A search was undertaken among 8 crystals of space group P-4m2 that contain phosphorus for a density of 5.23 g/cm³, within 0.20 g/cm³. Candidates are treated individually, with PET-MAD-S 1.6 in UPET.

The table below gives the known mean atomic mass for every candidate.

```
candidate  mean atomic mass (u)
Hg2PbP2                   134.1
Zn2PbP2                    80.0
RbCaInP2                   60.5
Cd2PbP2                    98.8
ScAlP2                     33.5
In2SbP                     95.6
AlGa3P4                    45.0
Al2GaInP4                  45.3
```

Earlier results for crystals of space group P-4m2 that contain phosphorus show that those with a higher mean atomic mass mostly have a higher density, and this guides the choice of candidates.

1. The search started from AlGa3P4, for which the calculated density is 3.68 g/cm³.
2. Since the value falls short of the target, the next candidate was chosen with a higher mean atomic mass. This is RbCaInP2, at 60.5 u, and the result was 2.92 g/cm³.
3. The result for RbCaInP2 moved away from the target, contrary to the rule of thumb, which indicates that mean atomic mass is not the only factor. The search continues. Because the result is too low, a candidate with a higher mean atomic mass followed, namely In2SbP with 95.6 u. The calculated value is 5.28 g/cm³.

This identifies the crystal sought, and no further candidates need to be examined.